Sought: the pressure at which the density of states near the Fermi level of KNi2Se2 (I4/mmm) reaches 1.09 states/eV per atom, within 0.01 states/eV per atom. This is answered by calculations with PBE in VASP. No settings other than 0, 1.5, 3 and 4.5 GPa are available for runs.

The first run is made at 1.5 GPa. Result: 1.14 states/eV per atom. The value is too high, and the direction to go is not yet clear. A second run at 4.5 GPa gives 1.06 states/eV per atom.

A straight line through the two latest results meets the target at about 3.4 GPa. The setting 3 GPa is taken as nearest and gives 1.09 states/eV per atom. This result lies within the tolerance, so no further runs are needed. Total: three runs.